For GeSn (Pmm2), the mean nearest-neighbour distance depends on the strain along [010] under uniaxial stress. Runs with GFN1-xTB in tblite find the strain along [010] under uniaxial stress that gives 2.595 Å, within 0.001 Å. Calculations can be done at -3, -2, -1 and 0 % and at no other setting.

Start at -3 %. The run gives 2.589 Å. The value is too low. We know that stretching a crystal usually moves its atoms apart. So we move to -2 %. The result is 2.592 Å. A linear estimate from the last two runs gives about -1.0 %. The run is made at -1 %, the nearest setting. Result: 2.595 Å. The target 2.595 Å is met within the tolerance. The search ends here.